# Finding the biaxial strain in the (0001) plane that gives Ga4SeS3 (P3m1) its target band gap

At which biaxial strain in the (0001) plane does the band gap of Ga4SeS3 (P3m1) hit 2.24 eV, within 0.03 eV? We find out by running HSE06@PBE calculations in GPAW 26.7.0. The crystal structures had been relaxed beforehand with PBE+D3(BJ). Keep in mind that the calculations can only be done at -1.6, -0.8, 0, +0.8 and +1.6 %.

Starting point: 0 %, which gives 2.11 eV. This falls short of the target, but from one run the direction is unclear. A run at -1.6 % gives 2.25 eV. Good enough: it is inside the tolerance band around 2.24 eV, so no further runs are needed. Exactly 2.24 eV would fall at about -1.486 %, going by interpolation between the runs.